The aim here is to find the pressure that gives Si5Ge3Sn4 (Cm) a volume per atom of 26.2 Å³, within 0.2 Å³. All runs use PBE, in CP2K 2026.2. Runs are available only at 0, 2, 4, 6 and 8 GPa.

The search starts at 6 GPa. This gives 25.4 Å³.

The next run uses 4 GPa and gives 26.1 Å³. This choice follows from the last result, which was too low, and from the fact that pressure lowers the volume per atom.

This meets the target of 26.2 Å³ within the tolerance. The search is complete.